Searching crystals that contain silicon for a crystal with a chosen estimated Vickers hardness

The task is to pick out, among 11 crystals that contain silicon, one with an estimated Vickers hardness of 4.88 GPa, within 0.10 GPa. Each candidate is calculated in turn with PBEsol in the unnamed plane-wave code.

Earlier calculations already provide the formation energy of each candidate, listed in the table below.

| candidate | structure | formation energy (eV/atom) |
|---|---|---|
| Si2Ge3Sn | Cmc2_1 | 0.04 |
| Si9GeSn2 | Cm | 0.09 |
| Si8GeSn | P1 | 0.04 |
| SiGe5N8 | I-4 | -0.28 |
| Si3Ge11 | R3m | 0.01 |
| Si5Sn3 | Pmm2 | 0.14 |
| Si5Ge3 | P-43m | 0.01 |
| Si2GeSn | Fmm2 | 0.17 |
| Si9Ge2Sn | Cm | 0.05 |
| Si7Ge | Pm | 0.01 |
| Si2Ge3Sn | Imm2 | 0.04 |

Earlier results for crystals that contain silicon offer a useful guide: among them, a higher formation energy mostly goes with a lower estimated Vickers hardness. That pattern shapes the choice of which candidate to try.

The search starts with Si7Ge, which gives 8.98 GPa. The value lies above the target. A higher formation energy is needed, and Si2GeSn, with 0.17 eV/atom, gives 4.84 GPa. That falls inside the tolerance, so this is the crystal the search set out to find.